## A search over the pressure for a chosen mean nearest-neighbour distance of GaCuTeO (P3m1)

For GaCuTeO (P3m1), the goal is a mean nearest-neighbour distance of 2.1480 Å within 0.0010 Å, and PBEsol calculations in VASP 6.6.1 are used to find the pressure that achieves it. Only the settings 0, 1.5, 3 and 4.5 GPa were available for the calculations, and any answer must be drawn from them.

Starting at 0 GPa, the calculation returns 2.1559 Å. The value so far was too high. Because pressure usually brings the atoms closer together, the next run used 3 GPa, which gave 2.1393 Å. From the last two runs, a linear estimate puts the target at roughly 1.4 GPa. At 1.5 GPa, the closest setting available, the result is 2.1473 Å. This lies within the tolerance, so the search ends here.